Problem: which of the 11 crystals of space group P312 has an elastic constant C11 of 202.48 GPa, to within 7.00 GPa? The elastic constant C11 is calculated with PBE in VASP 6.6.1, one candidate at a time.

The following table lists the mean nearest-neighbour distance for each candidate, taken from earlier calculations.

| candidate | mean nearest-neighbour distance (Å) |
|---|---|
| NaCaLaI6 | 3.189 |
| BaGaAgF6 | 2.075 |
| TaPbAsO6 | 1.973 |
| NbPbAsO6 | 1.970 |
| KAuSeO6 | 1.962 |
| LiPtClO6 | 1.843 |
| LiNiIO6 | 1.936 |
| BaNaGaF6 | 2.056 |
| CaNbAsO6 | 1.947 |
| LiPdClO6 | 1.804 |
| BaNbAsO6 | 1.986 |

In earlier results for crystals of space group P312, the mean nearest-neighbour distance and elastic constant C11 mostly move in opposite directions, a larger mean nearest-neighbour distance going with a lower elastic constant C11. This shapes the choice.

Starting with LiNiIO6, the calculated elastic constant C11 is 219.43 GPa.

The result is too high, so a crystal with a larger mean nearest-neighbour distance comes next: BaNbAsO6, with a mean nearest-neighbour distance of 1.986 Å. It gives 200.45 GPa.

That matches the target within the tolerance, and the search is complete after two runs.